**Picking a crystal by its work function among films that contain nitrogen**

The goal: among 8 films that contain nitrogen, find a work function of 2.31 eV. Within 0.04 eV is fine. The work function comes from r2SCAN, run in the unnamed code, candidate by candidate. We already know the mean nearest-neighbour distance of each candidate from earlier calculations. Here they are.

| candidate | crystal structure | film | mean nearest-neighbour distance (Å) |
|---|---|---|---|
| Hf2Ti2C3N(11-20) | R-3m | 7.9 Å | 2.12 |
| Hf2NbVN4(010) | Cm | 7.8 Å | 2.06 |
| Hf2TiN3(100) | P2_1/m | 5.4 Å | 2.01 |
| VMoN2(11-20) | P-6m2 | 5.6 Å | 2.00 |
| HfTiNbN3(11-20) | P3m1 | 6.2 Å | 2.04 |
| ThN(001) | rock salt | 15.4 Å | 2.48 |
| Ta2CN(110) | Cmc2_1 | 8.2 Å | 2.14 |
| HfN(10-10) | NiAs type | 13.5 Å | 2.23 |

Earlier results for films that contain nitrogen show a pattern. Those with a larger mean nearest-neighbour distance mostly have a smaller work function. We use that to pick the next candidate. The first run is Hf2TiN3(100), and it gives 3.89 eV. The value is too high, so we move to a larger mean nearest-neighbour distance. We take ThN(001) (2.48 Å) and get 2.31 eV. This crystal fits. The search ends here.